Which share of Ge replaced by Sn gives SiGe3O8 (C2/m) a lattice parameter b of 5.883 Å, to within 0.020 Å? Runs with rigid-ion Morse in LAMMPS 22 Jul 2025 settle the question. You can run the calculation only at 0, 33.3, 66.7 and 100 %.

The first run, at 66.7 %, gives 6.026 Å. The value is above the target. A single run gives no direction, so you try 0 % next and get 5.700 Å.

A straight line through the two latest points meets the target at roughly 37 %. At 33.3 %, the nearest setting, the result is 5.891 Å. That meets the target within the tolerance. The search ends here, after three runs.